The task is to find the share of Se replaced by S at which Hg2TeSe (P3m1) has a volume per atom of 29.219 Å³, within 0.090 Å³. The calculations use Stillinger-Weber in LAMMPS 22 Jul 2025. Runs are possible only at 0, 25, 50, 75 and 100 %.

The first run is at 25 % and gives 30.380 Å³. The value is above the target. With one point the direction is unknown. A second run at 0 % gives 30.838 Å³.

By a straight line through the last two results, the target lies at about 88 %. The nearest setting available is 100 %. There the result is 29.015 Å³. The target lies somewhere between the runs at 25 % and 100 %. Next comes a run at 75 %, which gives 29.467 Å³. The target 29.219 Å³ is bracketed by two neighbouring settings, 75 % and 100 %. Both results lie outside the tolerance. So no setting is found. The closest is 100 %, which gives 29.015 Å³. Linear interpolation suggests about 89 %.